**On the biaxial strain in the (001) plane required for a given minimum direct gap in SrTi2PbO6 (Amm2)**

At which biaxial strain in the (001) plane does the minimum direct gap of SrTi2PbO6 (Amm2) reach 2.01 eV, within 0.03 eV? This was determined by PBEsol calculations in VASP. The setting may take the values -3, -2, -1 and 0 % and no others.

At 0 %, the initial calculation yields 1.66 eV.

With the first run at the outermost setting and its value too low, only settings on the opposite side are left to consider. The next run, at −1 %, gives 1.77 eV.

A straight line through the last two runs reaches the target at about −3.2 %. The nearest available setting, −3 %, gives 2.29 eV.

From a linear estimate based on the last two runs, about −1.9 % is expected to give the target. The calculation is therefore run at −2 % and returns 2.01 eV.

This value meets the target within the tolerance, and the search is therefore complete.

The table below lists each run described above, in the sequence in which it was performed.

```
strain (%)  minimum direct gap (eV)
0                              1.66
−1                             1.77
−3                             2.29
−2                             2.01
```